### Which share of Se replaced by S gives Bi2TeSe2 (R-3m) the wanted band gap

At what share of Se replaced by S does the band gap of Bi2TeSe2 (R-3m) come to 0.893 eV within 0.020 eV? I determined this with LDA calculations in VASP. I used structures relaxed with r2SCAN+D3(BJ) as input for these calculations. The available runs cover 0, 25, 50, 75 and 100 % and nothing in between.

My first calculation is at 0 %. It gives 0.605 eV. My first run used a setting at one end of the available range, and the value came out too low. That left only the settings on one side. I ran 50 % next, and it gave 0.825 eV. The linear estimate from the last two points is 65 %. I take 75 % as the nearest available setting. It gives 0.891 eV. This result meets the target within the tolerance, and three runs were enough.

Each run discussed in this entry appears in the following table, in the order it was made.

```
share replaced (%)  band gap (eV)
0                           0.605
50                          0.825
75                          0.891
```